Using r2SCAN in the unnamed code, we calculated the minimum direct gap for one candidate at a time in order to find which of 12 crystals that contain phosphorus reaches 1.048 eV within 0.050 eV. Structural relaxation had been performed separately, using PBE, before the properties were calculated. The mean atomic mass of every candidate is known in advance and is given in the following table.

| candidate | mean atomic mass (u) |
|---|---|
| Al5Sb2P3 (R3m) | 47.1 |
| InPO3 (R32) | 38.8 |
| GaAlP2 (Cm) | 39.7 |
| GaIn5P6 (P31m) | 69.1 |
| AlInP2 (R3m) | 50.9 |
| GaPO4 (P3_121) | 27.4 |
| Al5Sb2As2P (Cm) | 55.9 |
| Ga7As6P (R3m) | 69.2 |
| OsAsP (Pmn2_1) | 98.7 |
| AlIn2P3 (P3m1) | 58.3 |
| Ga3InP4 (P3m1) | 56.0 |
| AlGa3B2P6 (Cm) | 37.0 |

In previous work on crystals that contain phosphorus, crystals with a higher mean atomic mass were found for the most part to have a smaller minimum direct gap. This observation informed the order in which candidates were examined. The first candidate, InPO3, gave a minimum direct gap of 1.331 eV. With the result above the target, the search moved to GaAlP2, whose mean atomic mass is higher at 39.7 u, and obtained 1.942 eV. The calculation for GaAlP2 moved the result in the wrong direction, showing that other factors besides the mean atomic mass play a part. The search went on. With the result above the target, the search moved to Al5Sb2As2P, whose mean atomic mass is higher at 55.9 u, and obtained 1.446 eV. Linear estimation from the two most recent results points to a mean atomic mass of about 68.9 u. Among the remaining crystals, GaIn5P6, with 69.1 u, is closest and gave 1.026 eV. As the value lies within the tolerance, this is the crystal sought, found after four runs.